The ionisation energy of films that contain germanium: a targeted screening

This search looks among 11 films that contain germanium for one whose ionisation energy is 4.2 eV within 0.1 eV, calculating candidates one by one with LDA in SIESTA. All structures had previously been relaxed with PBE, a different method from the one used for the properties.

The band gap of each candidate is known from earlier calculations and is listed in the following table.

| candidate | crystal structure | film | band gap (eV) |
|---|---|---|---|
| SiGe4(001) | C2/m | 11.0 Å, H-capped | 1.149 |
| HfGeO4(001) | I4_1/a | 10.6 Å | 3.434 |
| In2Ge2O7(110) | C2/m | 16.0 Å | 1.258 |
| Ga2Ge2O7(001) | C2/c | 9.3 Å | 2.642 |
| Si2Ge5C3(11-20) | R3m | 6.9 Å | 0.175 |
| SiGe(11-20) | R-3m | 4.0 Å, H-capped | 2.040 |
| ZnGeO3(11-20) | R-3 | 10.1 Å | 1.610 |
| CaGaGeH(11-20) | P3m1 | 8.3 Å | 0.611 |
| Si3Ge(010) | Imm2 | 6.4 Å, H-capped | 0.825 |
| SiGe5(100) | I-4m2 | 6.1 Å, H-capped | 1.245 |
| Sr3Ge2PbCl12(11-20) | – | 8 Å, Ge at the surface | 3.024 |

The choice of candidates was guided by earlier results for films that contain germanium, in which a larger band gap mostly came with a higher ionisation energy.

The search starts with Sr3Ge2PbCl12(11-20), for which the ionisation energy is 6.4 eV.

With the result too high, the search moves to In2Ge2O7(110), whose band gap of 1.258 eV is smaller, and obtains 7.5 eV.

Against the rule of thumb, the step to In2Ge2O7(110) moved the result away from the target. The band gap is therefore not all that matters, and we carry on. Since the result lies above the target, we turn to a crystal with a smaller band gap, namely CaGaGeH(11-20) (0.611 eV), which yields 4.2 eV.

Its value matches the target of 4.2 eV within the tolerance, so this crystal is the one the search was looking for.